For Zr7HfN8 (C2/m), we looked for the share of N replaced by C at which the formation energy was -1.3469 eV/atom, give or take 0.0500 eV/atom. We ran r2SCAN in VASP 6.6.1 at one setting after another. We restricted ourselves to 0, 37.5, 62.5, 75 and 100 %, because no calculations could be carried out at any other setting.

The first run, at 0 %, gave -1.9922 eV/atom. We had started at one end of the range, and the result there was already too low. Because no setting lay further out on that side, the search could only continue in the other direction. The next run used 62.5 % and returned -1.4823 eV/atom. We drew a straight line through the last two results. It crossed the target at about 79 %, so we ran the nearest available setting, 75 %, and got -1.3632 eV/atom. That was close enough, and the search ended here.